Which of 11 crystals that contain silver has an elastic constant C11 of 65.73 GPa, within 6.00 GPa? We calculated the elastic constant C11 with PET-OMAD-S in UPET, one candidate at a time. As a starting point, the table below lists the formation energy of each candidate as obtained in earlier calculations.

| candidate | structure | formation energy (eV/atom) |
|---|---|---|
| Al2CuAg | P-3m1 | 0.0138 |
| MgAgPdSn | F-43m | -0.4210 |
| Ta2AgRu | I4/mmm | 0.0745 |
| V3Ag | Cu3Au type | 0.3562 |
| AlAgRuW | F-43m | 0.1946 |
| Al3Ag | Cu3Au type | 0.0271 |
| CdCu2Ag | P4/mmm | 0.0599 |
| Lu4Ag2AuRu | R-3m | -0.5262 |
| LiAgCl2 | P4/mmm | -1.1195 |
| AgInTe2 | R3m | -0.1616 |
| Mg2GaAgTe4 | I-42m | -0.5061 |

Earlier results for crystals that contain silver show that those with a higher formation energy mostly have a higher elastic constant C11. This trend was used to guide the choice among the candidates.

1. The search started with Mg2GaAgTe4, whose elastic constant C11 comes out as 52.12 GPa.
2. As the result falls short of the target, we turned to a crystal with a higher formation energy, namely AgInTe2 (-0.1616 eV/atom), which yields 62.02 GPa.

With the tolerance met, this crystal is identified as the one sought.